Which of the crystals of four elements has the desired density?

We search among 11 crystals of four elements for one whose density equals 8.8 g/cm³ to within 0.1 g/cm³. Each candidate is calculated in turn, using PBE+D3(BJ) in the unnamed plane-wave code.

For each candidate, the mean atomic mass is known in advance, as shown in the following table.

| candidate | structure | mean atomic mass (u) |
|---|---|---|
| Ga3Ag3TeSe5 | Cm | 87.94 |
| TiPt3Se7S | Pm | 101.50 |
| HgPbTeSe | R3m | 153.59 |
| W4MoSn3S16 | P-6m2 | 70.85 |
| PtSnSe2S2 | C2/m | 89.31 |
| WMoSe2S2 | Pm | 83.64 |
| TiSnPbC | Pmm2 | 96.45 |
| Re2W3Se5S5 | Cm | 98.61 |
| TaWSe3S | P3m1 | 105.63 |
| NaGaSeS | P-6m2 | 50.94 |
| Ga4Te2SeS | P3m1 | 80.64 |

Among crystals of four elements, a higher mean atomic mass has mostly gone together with a higher density in earlier results, and the search uses this to decide which candidate to try.

The first candidate is WMoSe2S2, and its density comes out as 7.5 g/cm³. That result is too low, so a crystal with a higher mean atomic mass comes next: TiPt3Se7S, whose mean atomic mass is 101.50 u. It gives 8.3 g/cm³. From the last two points, a straight line reaches the target at a mean atomic mass of about 112.66 u. We therefore calculate TaWSe3S, whose mean atomic mass of 105.63 u is closest, and obtain 8.8 g/cm³. Because this result meets the target of 8.8 g/cm³ within the tolerance, this crystal is the one the search was after.